Finding a crystal with a target elastic constant C13 among crystals of space group P-3m1

The aim was to find, among 11 crystals of space group P-3m1, a crystal whose elastic constant C13 is 34 GPa to within 6 GPa. Each candidate was calculated separately using MACE-MPA-0 in MACE.

The volume per atom of each candidate is known from earlier calculations and is listed below.

```
candidate    volume per atom (Å³)
AlAuSe2                    20.671
BaMg2Sb2                   32.695
Mn3Ga2Co6Si                11.551
TaAlN2                      9.780
TaNbC                      13.906
Li2SnN2                    10.351
WMoN2                       9.955
LaIn2BiO6                  15.879
Cs2GaAgCl6                 32.149
Mn3Ga2Co6Ge                11.815
BaSr2Sn3O9                 14.139
```

Among crystals of space group P-3m1, a larger volume per atom has generally gone together with a lower elastic constant C13 in earlier results. The selection here is guided accordingly.

The first candidate is TaAlN2, with a calculated elastic constant C13 of 101 GPa. The value is too high. Moving to a larger volume per atom, the next candidate was AlAuSe2, with 20.671 Å³, and it gave 68 GPa. Draw a straight line through the last two points. It reaches the target at a volume per atom of roughly 31.892 Å³. Cs2GaAgCl6, at 32.149 Å³, is the closest match left. It gives 4 GPa. After three runs, the search has not found a suitable crystal. The results and the guiding rule place the wanted volume per atom between 20.671 Å³ and 32.149 Å³, yet no candidate left to try lies in that interval. The nearest value came from Cs2GaAgCl6, with 4 GPa.